To find which of 12 crystals of four elements reached a band gap of 3.22 eV, within 0.10 eV, candidates were calculated singly with TPSS in VASP 6.6.1. The atomic positions and cells came from an earlier relaxation with LDA. For each candidate, the mean atomic mass was known beforehand:

| candidate | structure | mean atomic mass (u) |
|---|---|---|
| Ba2SrTi3O9 | P-3m1 | 43.3 |
| Cd4SnTe2S3 | I4mm | 92.0 |
| Sr2TiMnSe6 | Fm-3m | 75.2 |
| ZrNbSiGe | Pmm2 | 71.2 |
| Mg2CdHg2S5 | I-4m2 | 72.2 |
| BaCdSbF | P4/nmm | 97.6 |
| Ba2TaRuO6 | Fm-3m | 65.3 |
| Mg4SnTe2S3 | I4mm | 56.7 |
| HfTiPb2O6 | Pmm2 | 73.7 |
| ScZnAlO4 | R3m | 28.8 |
| Sr2TiMnO6 | Fm-3m | 37.4 |
| Sr2ZrPbO6 | P4/mmm | 57.0 |

Among crystals of four elements, a higher mean atomic mass had mostly gone together with a smaller band gap in earlier results. The search made use of this.

1. The calculation for Mg4SnTe2S3, the first candidate, gave 0.15 eV.
2. That was too low, so the next candidate had a lower mean atomic mass: ScZnAlO4, with 28.8 u. It gave 3.40 eV.
3. Joining the last two results with a straight line suggested a mean atomic mass near 30.3 u. Sr2TiMnO6, at 37.4 u, was the nearest remaining choice and gave 1.09 eV.

That was where the search stopped. Both the earlier results and the guiding rule pointed to a mean atomic mass between 28.8 u and 37.4 u, but none of the remaining candidates sat in that window. ScZnAlO4 had come closest, at 3.40 eV.